# Mean nearest-neighbour distance across crystals that contain tin: a targeted search

With PBE in CP2K, 14 crystals that contain tin are calculated one at a time until a mean nearest-neighbour distance within 0.05 Å of 2.19 Å is found. Known mean atomic mass of the candidates:

| candidate | structure | mean atomic mass (u) |
|---|---|---|
| Hf5CuSn3 | P6_3/mcm | 146 |
| Sn4Te2SeS | Pmm2 | 105 |
| Ge5Sn | I-4m2 | 80 |
| Si2GeSnO8 | P-1 | 31 |
| HfSn3C4 | P-43m | 73 |
| Sn3C | R3m | 92 |
| Nb2GeSn | P3m1 | 94 |
| SiGeSn2 | P-4m2 | 85 |
| SnSb2P2I2 | R3m | 97 |
| Ge9Sn | Imm2 | 77 |
| Sn6Se5S | P2/m | 95 |
| Si2GeSn3 | Imm2 | 81 |
| SnSiO4 | P6_3mc | 35 |
| Cs2SnPbBr6 | P4/mmm | 107 |

The choice is guided by earlier results for crystals that contain tin: in most of them, a higher mean atomic mass is accompanied by a larger mean nearest-neighbour distance. Sn6Se5S is calculated first, giving a mean nearest-neighbour distance of 3.01 Å. Too high. Moving to a lower mean atomic mass, the search takes SnSiO4, whose mean atomic mass is 35 u, and obtains 1.67 Å. Too low. Moving to a higher mean atomic mass, the search takes Ge9Sn, whose mean atomic mass is 77 u, and obtains 2.52 Å. Joining the two latest results by a straight line places the target near a mean atomic mass of 61 u. HfSn3C4, with 73 u, is the nearest remaining candidate and yields 2.19 Å. This crystal meets the target of 2.19 Å, which concludes the search after four runs.